# Adjusting pressure to reach a chosen lattice parameter c in InNi2Sb (P2_1)

The question addressed is which pressure gives InNi2Sb (P2_1) a lattice parameter c of 5.084 Å to within 0.010 Å. The answer comes from a series of PBEsol calculations in VASP. The available settings are 0, 3, 6, 9 and 12 GPa, and runs at any other setting are not possible.

The search begins at 0 GPa, where the calculation gives 5.232 Å.

The value obtained so far is too high. Because pressure usually shortens the lattice parameters, the search moves to 6 GPa, which gives 5.029 Å.

A linear estimate based on the last two runs gives about 4.4 GPa, and the run at the nearest available setting, 3 GPa, results in 5.087 Å.

This result lies within the tolerance around the target of 5.084 Å, so the search stops here after three runs.